Adjustment of the mean nearest-neighbour distance of AlGa2N3 (Immm) by variation of strain along [100] under uniaxial stress

The target is a mean nearest-neighbour distance of 2.0451 Å ± 0.0020 Å for AlGa2N3 (Immm). The strain along [100] under uniaxial stress is varied, and each setting is evaluated with PBEsol in VASP. Runs can be carried out at -3, -2, -1 and 0 % and at no other settings.

The first setting tested was 0 %, giving 2.0661 Å. Because stretching a crystal usually moves its atoms apart, a result that is too high indicates on which side the next setting lies. -2 % was therefore run, giving 2.0453 Å. This is within the tolerance of the target, and the search was ended after two runs.